Here, PBEsol calculations in GPAW locate the strain along [010] under uniaxial stress that gives Pt3Ge2 (Cmcm) a volume per atom of 16.004 Å³ to within 0.008 Å³. Runs are possible at -2.4, -1.2, 0, +1.2 and +2.4 % only.

Starting at 0 %, the calculation gives 15.983 Å³.
So far the result is too low, and stretching a crystal usually gives it more volume. The next run therefore uses +1.2 % and yields 16.024 Å³.
No available setting meets the target of 16.004 Å³. It lies between the results for the neighbouring settings 0 % and +1.2 %, neither of which comes close enough. The nearer one, +1.2 %, gives 16.024 Å³, and linear interpolation places the target near +0.6 %.